At which pressure does In2Co (Fddd) reach a mean nearest-neighbour distance of 2.614 Å, within 0.003 Å? We determine this by r2SCAN+rVV10 calculations with the unnamed plane-wave code. For this question, only the settings 0, 2.5, 5, 7.5 and 10 GPa are open to us in the runs.

We begin with 0 GPa, which yields 2.645 Å. Known from physics: pressure usually brings the atoms closer together. With the current value too high, the search moves to 2.5 GPa and obtains 2.628 Å. From a linear estimate through the two most recent runs, the target should lie at about 4.6 GPa. The next run is at 5 GPa, the nearest available setting, and gives 2.613 Å. This lies within the tolerance around the target of 2.614 Å, so the search ends after three runs.